### Finding the biaxial strain in the (0001) plane that gives Ge7Sn (P3m1) the wanted volume per atom

The question is at which biaxial strain in the (0001) plane the volume per atom of Ge7Sn (P3m1) reaches 25.226 Å³, within 0.100 Å³. I answered it with PBEsol calculations in GPAW. The settings available to me are -1.5, 0, +1.5 and +3 %, and nothing in between.

At 0 %, the first result is 24.332 Å³. The current value is too low. The relevant fact here is that stretching a crystal usually gives it more volume. Following it, the next setting is +1.5 %. That run gives 24.916 Å³. From the last two runs, a linear estimate gives about +2.3 %. The closest available choice is +3 %. The result there is 25.525 Å³. I ran out of settings to try. The target of 25.226 Å³ is bracketed by +1.5 % and +3 %, which sit next to each other. Neither result is close enough. The best available is +3 %, at 25.525 Å³. Drawing a straight line between the two results, the target would fall at about +2.3 %.

Below are all the runs I just described, in the order they were made.

```
strain (%),volume per atom (Å³)
0,24.332
1.5,24.916
3,25.525
```